Finding a crystal with a target effective hole mass among crystals that contain silicon

Among 11 crystals that contain silicon, I look for an effective hole mass of 0.74 mₑ within 0.07 mₑ. Each candidate is calculated in turn with PBEsol in VASP.

The table gives the minimum direct gap of every candidate, as obtained in earlier calculations.

| candidate | structure | minimum direct gap (eV) |
|---|---|---|
| MgCdCu4Si2Se8 | Pm | 0.592 |
| TiSiPb2O6 | P4/mmm | 0.942 |
| MgZnSi2As4 | I-4 | 1.075 |
| ZnCdSi2S6 | R3 | 1.510 |
| Zn4Si2GeSnN8 | P1 | 1.885 |
| HfCd4SiO8 | P2/m | 1.228 |
| SiGe5N8 | R-3m | 2.127 |
| SiGeO4 | P6_3 | 4.413 |
| Sc2ZnSiO6 | P-6m2 | 0.615 |
| SiPbS4 | I-4 | 0.994 |
| CaSiAsP | I2_12_12_1 | 1.221 |

Since earlier results for crystals that contain silicon mostly pair a larger minimum direct gap with a larger effective hole mass, I use the minimum direct gap to pick which candidate to try. For the first candidate, SiGeO4, the calculation gives 2.15 mₑ. Since the value is too high, the next candidate should have a smaller minimum direct gap. I take SiGe5N8 (2.127 eV), which yields 0.74 mₑ. The value agrees with 0.74 mₑ within the tolerance, so this crystal is the answer to the search.